This section searches 14 crystals that contain hafnium for a longitudinal speed of sound of 5.1 km/s within 0.1 km/s, calculating one candidate after another with optB88-vdW in CP2K.

For each candidate, the volume per atom is available from earlier calculations. The values are these:

```
candidate         structure  volume per atom (Å³)
HfZn              CsCl type                18.022
HfTaC2               P4/mmm                11.752
HfPbO3     cubic perovskite                14.146
HfVN2                 P-6m2                10.186
Hf2Pd                I4/mmm                19.474
Hf2CN4                P-3m1                12.266
HfGeN2                 R-3m                12.998
HfSiGe                 Fdd2                17.429
ZrHfCN                 P3m1                12.304
Cs2HfI6               Fm-3m                44.404
HfN               rock salt                11.591
HfPdSn         half-Heusler                21.707
HfTiC2               P4/mmm                11.456
HfC               rock salt                12.506
```

The choice is guided by earlier results for crystals that contain hafnium, in which a larger volume per atom was mostly accompanied by a lower longitudinal speed of sound.

1. The first run, on HfPbO3, yields 5.4 km/s.
2. Since the value lies above the target, HfSiGe is chosen for its larger volume per atom of 17.429 Å³. It yields 5.1 km/s.

The tolerance is met, and this crystal is the one looked for. The search took two runs.